At which share of Hf replaced by Zr does the density of HfO2 (Pca2_1) reach 8.512 g/cm³, within 0.200 g/cm³? Calculations with MACE-MPA-0 in MACE answer this. We can run the calculation at 0, 25, 50, 75 and 100 % only.

At 50 %, the first run gives 8.001 g/cm³.

The value is below the target. The direction is not yet known. A second run at 100 % gives 5.771 g/cm³.

The last step made things worse. So the next setting is 25 %, on the opposite side. There we get 9.164 g/cm³.

No available setting hits 8.512 g/cm³. It lies between the results for 25 % and 50 %, and both are outside the tolerance. The best is 50 %, with 8.001 g/cm³. A straight line between the two results gives about 39 %.